**Search among crystals with the Heusler structure that contain molybdenum for a target minimum optical phonon frequency**

This entry searches 13 crystals with the Heusler structure that contain molybdenum for a minimum optical phonon frequency of 188 cm⁻¹ within 3 cm⁻¹. Each candidate is calculated in turn with PET-OMAD-S in UPET.

Earlier calculations provide the mean nearest-neighbour distance for all candidates, as shown here.

```
candidate  mean nearest-neighbour distance (Å)
LiTa2Mo                                 2.7323
Ti2PtMo                                 2.6925
RuWMo2                                  2.6936
AlRu2Mo                                 2.6214
Ta2HgMo                                 2.8268
Ta2CdMo                                 2.8233
Al2NiMo                                 2.5861
Ti2IrMo                                 2.6746
Ta2ZnMo                                 2.7546
TiNbMo2                                 2.7381
TiTaMo2                                 2.7399
Ti2AlMo                                 2.7152
NbWMo2                                  2.7421
```

The candidates are crystals with the Heusler structure that contain molybdenum. Earlier results for crystals with the Heusler structure that contain molybdenum indicate that a larger mean nearest-neighbour distance mostly comes with a lower minimum optical phonon frequency, and this guides which candidate is tried.

1. The first candidate is TiTaMo2, with a minimum optical phonon frequency of 156 cm⁻¹.
2. Too low: the search moves to a smaller mean nearest-neighbour distance, choosing Ti2PtMo (2.6925 Å). The result is 173 cm⁻¹.
3. The last two results, joined by a straight line, point to a mean nearest-neighbour distance of about 2.6507 Å. Of the remaining crystals, Ti2IrMo (2.6746 Å) is nearest, with 182 cm⁻¹.
4. Below target, so a smaller mean nearest-neighbour distance is needed. AlRu2Mo, at 2.6214 Å, gives 187 cm⁻¹.

The result for AlRu2Mo, 187 cm⁻¹, meets the target.